I looked for the thickness of a film with (001) faces at which LiNbO3 (C2/c) has a mean nearest-neighbour distance of 1.852 Å, allowing 0.002 Å either way, using r2SCAN in the unnamed plane-wave code. Please keep in mind that the runs are restricted to 4.9, 9.8, 14.7 and 19.6 Å.

The calculation at 9.8 Å, the first of the series, gave 1.857 Å. This value is too high. As one run does not show which way to go, I tried 14.7 Å next, which gave 1.882 Å.

The last step went the wrong way, so the next run was on the other side, at 4.9 Å. It gave 1.853 Å. As this is within the tolerance, no further runs were needed. The search took three runs in total.

The runs described above are listed below in the order in which they were made.

| thickness (Å) | mean nearest-neighbour distance (Å) |
|---|---|
| 9.8 | 1.857 |
| 14.7 | 1.882 |
| 4.9 | 1.853 |